# Search for the thickness of a film with (001) faces that gives TiO2 (rutile) a target mean nearest-neighbour distance

At which thickness of a film with (001) faces does TiO2 (rutile) have a mean nearest-neighbour distance of 1.895 Å? A deviation of up to 0.002 Å is accepted. The search uses Buckingham calculations run in LAMMPS 22 Jul 2025. Runs are possible only at the following settings: 5.8, 8.8, 11.7 and 14.6 Å.

Run 1: 8.8 Å. Result: 1.883 Å. The value is too low. A single run cannot show the direction. So a second run is made at 11.7 Å, giving 1.894 Å. The condition is fulfilled. No further runs are needed.